Which of 10 crystals of space group Imm2 has a formation energy of -0.46 eV/atom, within 0.08 eV/atom? The formation energy is calculated for one candidate at a time with PBEsol in Quantum ESPRESSO 7.5.

Earlier calculations provide the volume per atom for every candidate, as shown in the following table.

| candidate | volume per atom (Å³) |
|---|---|
| In2BP3 | 19.83 |
| AlIn2Sb2As | 30.34 |
| Nb2AsP | 16.36 |
| TaNbSb2 | 20.67 |
| HfTiSi2O8 | 9.64 |
| Sc2GeTe2Se2 | 25.36 |
| Si2Ge2SnC | 18.99 |
| Mg2Zn2SiSnO8 | 10.56 |
| Au2GeS3 | 21.40 |
| V4Co4N | 10.73 |

Previous results for crystals of space group Imm2 point to a common trend, in which candidates with a larger volume per atom mostly have a higher formation energy. This trend is used to pick the next candidate.

1. Starting with V4Co4N, the calculated formation energy is -0.19 eV/atom.
2. Since the value is too high, a candidate with a smaller volume per atom is chosen next. This is HfTiSi2O8, whose volume per atom is 9.64 Å³, and its result is -2.96 eV/atom.
3. Since the value is too low, a candidate with a larger volume per atom is chosen next. This is Mg2Zn2SiSnO8, whose volume per atom is 10.56 Å³, and its result is -2.14 eV/atom.

At this point the workflow stops. The rule used to choose candidates, together with the results gathered, places the wanted volume per atom between 10.56 Å³ and 10.73 Å³. None of the candidates not yet computed has a value in that interval, so no further run is started. The nearest result was that of V4Co4N, -0.19 eV/atom.